I wanted the strain along [001] under uniaxial stress at which Ga2In4As3P3 (Cm) has a volume per atom of 26.004 Å³, to within 0.020 Å³. To find it, I ran MACE-MPA-0 in MACE. The only settings available for runs are -2.25, -1.5, -0.75 and 0 %.

The first run, at -1.5 %, gives 25.952 Å³. The result so far is too low. Since stretching a crystal usually gives it more volume, I moved to -0.75 %, which gives 26.039 Å³. The two neighbouring settings -1.5 % and -0.75 % enclose the target of 26.004 Å³, but both results miss it by more than the tolerance. The best I have is -0.75 %, which gives 26.039 Å³. By linear interpolation, the target would sit at about -1.05 %.